This search looks for the biaxial strain in the (0001) plane at which YMoSe3 (P3m1) has a maximum atomic spin moment of 1.345 μB, within 0.020 μB. Each run uses PBE in ABINIT 10.8.3. Before these calculations, all structures had been relaxed with PBE+D3(BJ). Runs are available only at 0, +1.2, +2.4 and +3.6 %.

The first setting is 0 %. It gives 0.913 μB. The starting setting was the most extreme one available. Its value fell short of the target. Settings on the far side do not exist, so the search moved the other way. With +1.2 %, the value is 1.051 μB.

From a straight line through the last two runs, the target lies at about +3.8 %. At +3.6 %, the nearest setting, the result is 1.354 μB. No further runs are needed. The tolerance is met.